Which of 8 crystals that contain lithium has a bulk modulus of 53.35 GPa, within 1.00 GPa? We calculate the bulk modulus for one candidate at a time with optB88-vdW in SIESTA. Below is the formation energy for each candidate. These values come from earlier calculations.

```
candidate,formation energy (eV/atom)
LiMgAgSn (F-43m),-0.25
LiMgBi (P4/nmm),-0.42
Li2PbAsN (P4/mmm),-0.21
LiMgSb (P4/nmm),-0.55
LiScAl6 (Fm-3m),-0.31
Li2AgI3 (Cmc2_1),-1.23
LiBiCl4 (C2/m),-1.65
Li5AgSO2 (P4/mmm),-1.60
```

In earlier results for crystals that contain lithium, the formation energy and the bulk modulus mostly rise together. A higher formation energy points to a higher bulk modulus. This guides the search.

1. The first candidate is LiMgBi. Its bulk modulus comes out as 34.98 GPa.
2. This falls short. The next candidate, Li2PbAsN, has a higher formation energy of -0.21 eV/atom. Its result is 57.93 GPa.
3. The last two results give a linear estimate: a formation energy of about -0.25 eV/atom. Of the candidates left, LiMgAgSn is closest, at -0.25 eV/atom. It gives 53.94 GPa.

This is the crystal the search looked for.